This search asks which biaxial strain in the (111) plane gives MgO (rock salt) a volume per atom of 9.590 Å³, to within 0.040 Å³. Each step is a PET-OMAD-S calculation in UPET. We can compute the crystal only at -2.4, -1.2, 0, +1.2 and +2.4 %.

The first run, at 0 %, gives 9.382 Å³.

So far the result is too low, and physics points the way: stretching a crystal usually gives it more volume. The search therefore tries +2.4 % and obtains 9.761 Å³.

Drawing a straight line through the two latest points puts the target near +1.3 %. At +1.2 %, the nearest setting we can use, the value is 9.569 Å³.

This result lies close enough to the target of 9.590 Å³, and the search ends after three runs.